## Screening of crystals of space group P-6m2 for a target maximum zone-centre phonon frequency without LO shift

Among 11 crystals of space group P-6m2, the one with a maximum zone-centre phonon frequency without LO shift of 582.0 cm⁻¹, within 20.0 cm⁻¹, is sought. The maximum zone-centre phonon frequency without LO shift is calculated for one candidate at a time with PET-OMat-S in UPET.

The bulk modulus of each candidate, known from earlier calculations, is listed in the following table.

```
candidate,bulk modulus (GPa)
HfW5N6,350.7
LiCe2ZnIn2,48.1
Ni2Ru2SiGe,219.9
Cu6RhIr,170.2
InCu2Sn,72.2
NdFeAgSi3,96.8
Cu2TeSe,79.3
V2CuAuS4,89.2
InCu2Ag3,85.6
Na6SiS,19.2
Al2Ga2Ni7,152.6
```

For crystals of space group P-6m2, a higher bulk modulus has been found in earlier results to go mostly with a higher maximum zone-centre phonon frequency without LO shift, and the selection was guided accordingly. The search is started with InCu2Ag3, which gives 193.3 cm⁻¹. This result is too low, so a crystal with a higher bulk modulus is taken next: HfW5N6, with a bulk modulus of 350.7 GPa. It gives 616.1 cm⁻¹. With the result above the target, Ni2Ru2SiGe is selected next for its lower bulk modulus of 219.9 GPa. This yields 351.4 cm⁻¹. A bulk modulus between 219.9 GPa and 350.7 GPa is indicated by the search rule together with the results obtained so far. Since no untried candidate has a bulk modulus within these bounds, no further calculations were carried out. The closest result, 616.1 cm⁻¹, was obtained for HfW5N6.